We have 8 crystals that contain silver and want one with a density of states near the Fermi level of 0.46 states/eV per atom, allowing 0.01 states/eV per atom. Calculations with r2SCAN+SOC in the unnamed plane-wave code are made for one candidate at a time. Before these calculations, the structures were relaxed with a different method, PBE.

We start from the mean atomic mass of the candidates, known in advance and given in the following table.

\begin{tabular}{lr}
\hline
candidate & mean atomic mass (u) \\
\hline
SrAg2Hg (Cmcm) & 126.0 \\
AlAg (R-3m) & 67.4 \\
GaAg6Sb (P-6m2) & 104.8 \\
Ag2F (CdI2 type) & 78.2 \\
KYAg8 (C2/m) & 99.1 \\
Li4CuAgBi2 (R3m) & 77.1 \\
AgAu2Sb2 (I4/mmm) & 149.1 \\
LaAl3Ag (I4mm) & 65.5 \\
\hline
\end{tabular}

Among crystals that contain silver, a higher mean atomic mass has mostly gone together with a higher density of states near the Fermi level in earlier results, and this guides our choice. First we calculate GaAg6Sb and find 0.25 states/eV per atom. We fall short of the target, so the next candidate is AgAu2Sb2, with a higher mean atomic mass of 149.1 u. Its result is 0.46 states/eV per atom. That is close enough to the target of 0.46 states/eV per atom, so this crystal is our answer.